We look for the biaxial strain in the (001) plane that brings the density of Mg3FeB8 (Cmmm) to 3.275 g/cm³ (tolerance 0.004 g/cm³), calculating with PBE in VASP. Settings available for runs: 0, +0.5, +1 and +1.5 %. Intermediate values are not covered.

A first run at 0 % yields 3.331 g/cm³. The current result is too high, and stretching a crystal usually lowers its density. The search therefore moves to +1 % and obtains 3.273 g/cm³.

This matches the target of 3.275 g/cm³ within tolerance. The search stops after two runs. Between the runs, exactly 3.275 g/cm³ corresponds to about +0.966 %.